Aim: among 14 crystals that contain zirconium, find one with a maximum zone-centre phonon frequency without LO shift of 452.99 cm⁻¹, within 20.00 cm⁻¹. Candidates are calculated one by one with PET-OMat-S in UPET 0.3.1.

The table lists the volume per atom for each candidate, taken from earlier calculations.

\begin{tabular}{lrr}
\hline
candidate & structure & volume per atom (Å³) \\
\hline
ZrV6N7 & R-3 & 9.4 \\
Zr2HfNbO8 & Pmm2 & 11.3 \\
ZrSiGe2 & Amm2 & 21.0 \\
Zr2HfGa & Heusler & 20.6 \\
Zr2TaNbN4 & P-6m2 & 11.4 \\
ZrHf3Si2Ge2 & Pmm2 & 18.5 \\
ZrHf4N5 & Immm & 11.7 \\
ZrHfSi2 & Pmm2 & 18.3 \\
Zr4Hf3N7 & C2/m & 11.9 \\
Zr2HfO6 & C2 & 25.3 \\
ZrV4N5 & I4/mmm & 9.6 \\
ZrSi2Ge3 & P3m1 & 24.1 \\
Zr2NiPt & Amm2 & 18.1 \\
ZrV2 & cubic Laves & 16.5 \\
\hline
\end{tabular}

For crystals that contain zirconium, earlier results link a larger volume per atom with a lower maximum zone-centre phonon frequency without LO shift in most cases. That trend steers the choice of candidate.

1. For Zr2NiPt, the first candidate, the maximum zone-centre phonon frequency without LO shift is 186.10 cm⁻¹.
2. That is too low, so next comes a crystal with a smaller volume per atom: Zr2TaNbN4, at 11.4 Å³. It gives 643.26 cm⁻¹.
3. Too high. The next candidate should have a larger volume per atom, so ZrV2 (16.5 Å³) is tried. It gives 248.60 cm⁻¹.
4. Below the target, so the search moves to a smaller volume per atom. ZrHf4N5, with 11.7 Å³, gives 512.36 cm⁻¹.
5. Linear estimate from the last two results: a volume per atom of about 12.8 Å³. The closest remaining candidate is Zr4Hf3N7, at 11.9 Å³. It gives 506.67 cm⁻¹.

The search stops here without a result. The target was 452.99 cm⁻¹. Going by the rule and the values gathered, the volume per atom should lie between 11.9 Å³ and 16.5 Å³, yet no candidate still to be tried falls within those bounds. Zr4Hf3N7 came closest, at 506.67 cm⁻¹.